# Tuning the volume per atom of CuAuSnBi (P3m1) through the biaxial strain in the (11-20) plane

The aim of this part is to find the biaxial strain in the (11-20) plane at which the volume per atom of CuAuSnBi (P3m1) reaches 23.091 Å³, to within 0.030 Å³, using SevenNet-l3i5 calculations in SevenNet. Only the settings -2, -1, 0, +1 and +2 % were available for the runs.

The search begins at 0 %, where the result is 22.831 Å³. It is known that stretching a crystal usually gives it more volume. As the current value was too low, this pointed towards +2 %, and that run returned 23.097 Å³.

This is close enough to the target of 23.091 Å³, so the search ended after two runs. If one interpolates between the runs, the value of exactly 23.091 Å³ would lie at about +1.95 %.